The task is to find which of 11 crystals that contain rubidium has a mean nearest-neighbour distance of 3.0679 Å, within 0.0400 Å. We calculate the mean nearest-neighbour distance one candidate at a time with MACE-MPA-0+D3(BJ) in MACE. The following table gives the mean atomic mass of every candidate.

```
candidate   structure  mean atomic mass (u)
RbKMg2F6        Fm-3m                 28.72
RbAlH4          I-4m2                 19.41
CsRbNi2Cl6      P-6m2                 54.85
CsRbPb2I6      P4/mmm                139.42
CsRbPb2Cl6     P4/mmm                 84.55
Rb3GaO3          C2/m                 53.45
CsRbMnF6        F-43m                 43.03
Rb2KGaF6        Fm-3m                 39.37
CsRbPb2Br6     P4/mmm                111.22
RbLaS2           R-3m                 72.12
RbK5Cl6          C2/m                 41.14
```

Within crystals that contain rubidium, a higher mean atomic mass mostly means a larger mean nearest-neighbour distance, as earlier results show. This trend steers the selection.

Starting with RbKMg2F6, we obtain 2.1910 Å.

To raise the value, we pick a crystal with a higher mean atomic mass, CsRbPb2Cl6 at 84.55 u. It gives 3.0582 Å.

The result lies within the tolerance, so this is the crystal we look for, found after two runs.